Using PET-OMAD-S in UPET 0.3.1, I searched for the share of K replaced by Cs at which KH (rock salt) has a lattice parameter a of 5.84 Å, within 0.03 Å. Keep in mind that calculations could only be done for 0, 25, 50, 75 and 100 %.

Starting at 0 %, the result is 5.61 Å.

With the first run at the end of the range already too low, the search could only move one way. Running 50 % gave 5.99 Å.

Drawing a straight line through the last two points puts the target near 30 %. At 25 %, the closest setting available, the result is 5.83 Å.

That is within tolerance of the target, so the search stops here.